### Finding the biaxial strain in the (010) plane that gives V3B4 (Immm) a target volume per atom

For V3B4 (Immm), the biaxial strain in the (010) plane is sought at which the volume per atom comes to 8.11 Å³ (within 0.02 Å³). Calculations with PBEsol in VASP were used for this. The available settings are limited to -2, -1, 0, +1 and +2 %.

Starting at 0 %, the result is 8.35 Å³. The value so far is too high. Since stretching a crystal usually gives it more volume, the next run uses −2 %, which gives 8.11 Å³. That lies within the tolerance, and no further runs were needed.